**Tuning the mean nearest-neighbour distance of AgInTe2 (I-42d) by pressure**

The target is a mean nearest-neighbour distance of 2.780 Å for AgInTe2 (I-42d), with a tolerance of 0.002 Å. The setting varied is pressure, and each point is calculated with r2SCAN in the unnamed plane-wave code. The accessible settings are limited to 0, 0.5, 1, 1.5 and 2 GPa.

The search begins at 0 GPa, with a result of 2.803 Å. Because pressure usually brings the atoms closer together, a value that is too high points to 1 GPa as the next setting. That run gives 2.780 Å. That matches the target of 2.780 Å within the tolerance, and the search stops here.